The target is an effective electron mass of 1.45 mₑ for BPO4 (I-4), with a tolerance of 0.01 mₑ. The setting varied is strain along [100] under uniaxial stress, and each point is calculated with PBE+D3(BJ) in SIESTA 5.4.2. Runs are restricted to -0.5, 0, +0.5 and +1 %, with no intermediate settings possible.

The first run, at 0 %, gives 1.41 mₑ.
The result falls short of the target. A run at +0.5 % shows which way to move, giving 1.43 mₑ.
A linear estimate from the last two points gives about +1.00 %. The closest setting available, +1 %, gives 1.46 mₑ.
The tolerance is met, and the search concludes.

All runs described above are listed below in the order they were made.

<table>
<tr><th>strain (%)</th><th>electron mass (mₑ)</th></tr>
<tr><td>0</td><td>1.41</td></tr>
<tr><td>0.5</td><td>1.43</td></tr>
<tr><td>1</td><td>1.46</td></tr>
</table>